Target: a volume per atom of 9.54 Å³ for TiSiO4 (Cmmm), within 0.02 Å³. Parameter: biaxial strain in the (001) plane. Method: PBE in GPAW 26.7.0. Settings other than -0.8, 0, +0.8 and +1.6 % cannot be run.

At +1.6 %, the calculated value is 9.64 Å³.

The current result is too high. Since stretching a crystal usually gives it more volume, the next run uses 0 %, on the side this indicates. It gives 9.42 Å³.

The linear estimate is +0.87 %. The next run is therefore at +0.8 %, and it gives 9.53 Å³.

This meets the target of 9.54 Å³ within the tolerance, and the search stops here.